Finding the strain along [110] under uniaxial stress that gives RuSi (P2_13) a chosen band gap

The aim is to set the strain along [110] under uniaxial stress so that RuSi (P2_13) reaches a band gap of 0.782 eV, to within 0.004 eV. Calculations with N12-SX in VASP are used for this. The geometries come from an earlier relaxation with HSE06. Calculations can be run at 0, +0.8, +1.6 and +2.4 %, and at no other setting.

Run one, at 0 %, returns 0.869 eV.

Starting at an extreme setting gave a value that was too high. Only one direction is now open. The next run uses +0.8 % and returns 0.851 eV.

We have not gone far enough. The next run is at +1.6 %, a step further on. It returns 0.827 eV.

A linear estimate from the last two points puts the target near +3.10 %. We run at +2.4 %, the closest setting on offer, and get 0.780 eV.

That lies within the tolerance. The search is complete after four runs.